**Which value of the thickness of a film with (100) faces brings Si3GeC2 (I-4m2) to the wanted density of states near the Fermi level**

The question was what thickness of a film with (100) faces brings the density of states near the Fermi level of Si3GeC2 (I-4m2) to 0.345 states/eV per atom, give or take 0.010 states/eV per atom. I searched for the answer with PBE in VASP. Of all the settings, only 4.9, 6.6, 8.2 and 9.8 Å are open to me for runs.

At 9.8 Å, the first result was 0.138 states/eV per atom. The value from my first run was too low, and that run had used the last setting available in that direction. That left one side only, so I tried 8.2 Å and got 0.197 states/eV per atom. The direction was right but the step too small, so the next run was at 6.6 Å, which gave 0.202 states/eV per atom. I was heading the right way but hadn't reached the target, so I tried 4.9 Å next. The result was 0.339 states/eV per atom. Close enough to the target, so I stopped here.